Calculations with PET-OMat-S in UPET tell us at which thickness of a film with (100) faces the mean nearest-neighbour distance of Sc4AlN5 (I4/m) equals 2.1029 Å within 0.0020 Å. The available runs use 3.5, 6.9, 10.4 and 13.9 Å, and nothing lies in between.

We start at 6.9 Å and obtain 2.0643 Å. This is too low, and a single run does not show which way to go. A second run at 3.5 Å gives 2.0561 Å. This moves away from the target. We therefore turn to the other side and try 10.4 Å, which yields 2.1028 Å. With this value inside the tolerance, no further run is needed.